Goal: an electron affinity of 4.02 eV, within 0.09 eV, among 9 films that contain tellurium. One candidate per run, calculated with PBEsol+D3(BJ) in VASP 6.6.1. Structure relaxation was done separately, with PBEsol. The band gap of every candidate is known from earlier calculations and is listed below.

```json
[
  {"candidate": "Sb4Te3Se3(010)", "crystal structure": "C2/m", "film": "8.3 Å", "band gap (eV)": 0.84},
  {"candidate": "CaTe(001)", "crystal structure": "rock salt", "film": "9.4 Å", "band gap (eV)": 1.65},
  {"candidate": "Zn2TeS(11-20)", "crystal structure": "P3m1", "film": "6.1 Å", "band gap (eV)": 2.10},
  {"candidate": "Bi2TeO2(101)", "crystal structure": "–", "film": "8 Å, Bi at the surface", "band gap (eV)": 0.95},
  {"candidate": "HgCdTe2(11-20)", "crystal structure": "P3m1", "film": "9.2 Å", "band gap (eV)": 1.17},
  {"candidate": "K4TeSe(11-20)", "crystal structure": "R-3m", "film": "5.6 Å", "band gap (eV)": 1.91},
  {"candidate": "Na2Li2TeSe(11-20)", "crystal structure": "R3m", "film": "9.4 Å", "band gap (eV)": 2.24},
  {"candidate": "LaBiTeO2(101)", "crystal structure": "–", "film": "8 Å, La at the surface", "band gap (eV)": 1.20},
  {"candidate": "LiTeH(110)", "crystal structure": "Pmc2_1", "film": "7.4 Å", "band gap (eV)": 2.65}
]
```

Earlier results for films that contain tellurium indicate that those with a larger band gap mostly have a smaller electron affinity, and the search uses this.

CaTe(001) comes first and gives 2.99 eV. To raise the result, Bi2TeO2(101) is tried, with a smaller band gap of 0.95 eV. It gives 3.19 eV. Since the value is too low, the next candidate is Sb4Te3Se3(010), whose band gap is smaller (0.84 eV). Result: 4.08 eV. This crystal is the one sought, and the search ends.